This search goes through 10 films that contain lithium to find one with an ionisation energy of 3.61 eV, within 0.20 eV. The ionisation energy is calculated for one candidate at a time, using PBEsol in ABINIT.

Here is the band gap of each candidate, taken from earlier calculations.

```
candidate      crystal structure    film  band gap (eV)
Li3N(11-20)               P6/mmm  12.6 Å          0.732
LiSi2N3(110)              Cmc2_1   4.6 Å          3.283
LiAgSe(100)                 P2_1  12.3 Å          1.293
LiAlO2(11-20)               R-3m   8.4 Å          3.529
LiAuF6(10-10)                R-3   5.8 Å          0.695
Li2Te(111)          antifluorite  14.9 Å          2.591
LiF(001)               rock salt  10.0 Å          6.974
LiAgF2(10-10)               R-3m   4.3 Å          0.527
Li3P(10-10)             P6_3/mmc   7.3 Å          0.487
LiBr(10-10)             wurtzite   3.6 Å          5.357
```

For films that contain lithium, earlier results suggest that the band gap and the ionisation energy tend to rise together: a larger band gap mostly means a higher ionisation energy. That guides which candidate to try.

The first candidate, LiBr(10-10), gives 7.22 eV. That is too high. The next candidate, Li3P(10-10), has a smaller band gap (0.487 eV) and gives 3.77 eV. This crystal meets the target of 3.61 eV within the tolerance, and the search ends.